# Searching among crystals that contain aluminium for a particular basal-plane phonon-limited resistivity at 300 K

Which of 10 crystals that contain aluminium has a basal-plane phonon-limited resistivity at 300 K of 12 μΩ cm, within 1 μΩ cm? I calculated the basal-plane phonon-limited resistivity at 300 K with PBEsol in the unnamed plane-wave code, one candidate at a time.

Here is the Drude plasma energy of each candidate, as found in earlier calculations.

| candidate | Drude plasma energy (eV) |
|---|---|
| NbAlPC (P3m1) | 4.27 |
| Al3NiRu2 (P4/mmm) | 5.39 |
| AlCo2Si2 (P-3m1) | 4.47 |
| AlCu3 (I4/mmm) | 8.38 |
| HfAl2 (I4/mmm) | 5.26 |
| TaAlC2 (R-3m) | 4.96 |
| AlCu2Pt (P-3m1) | 6.47 |
| AlCu2Ru (P-3m1) | 5.73 |
| Al3CoRh (P3m1) | 5.15 |
| AlMoC2 (P-6m2) | 5.82 |

Earlier results for crystals that contain aluminium show that those with a higher Drude plasma energy mostly have a lower basal-plane phonon-limited resistivity at 300 K, and I used this to guide my choice.

I began with Al3NiRu2 and got 10 μΩ cm.

The value is too low, so the next candidate has a lower Drude plasma energy: Al3CoRh, at 5.15 eV, giving 18 μΩ cm.

That is too high, so next comes a crystal with a higher Drude plasma energy: HfAl2, with 5.26 eV. It gives 15 μΩ cm.

The window I ended up with runs from 5.26 eV to 5.39 eV. That is where the Drude plasma energy of the crystal I wanted ought to fall, given the rule I followed and the numbers from three runs. But none of the candidates I had yet to try has a Drude plasma energy inside it. The closest was Al3NiRu2, at 10 μΩ cm.